Problem: find the share of Se replaced by Te for which the lattice parameter a of HfSeS (single layer) is 3.7085 Å, within 0.0020 Å. Method: calculations with MACE-MPA-0+D3(BJ), carried out in MACE. The available settings are 0, 25, 50, 75 and 100 %, and no other values can be run.

A first run is made at 25 %, and it gives 3.6869 Å.

The first result falls short of the target. A second point is needed to see the direction, so we calculate at 75 % and get 3.7097 Å.

The search is therefore complete after two runs, with the result within the tolerance.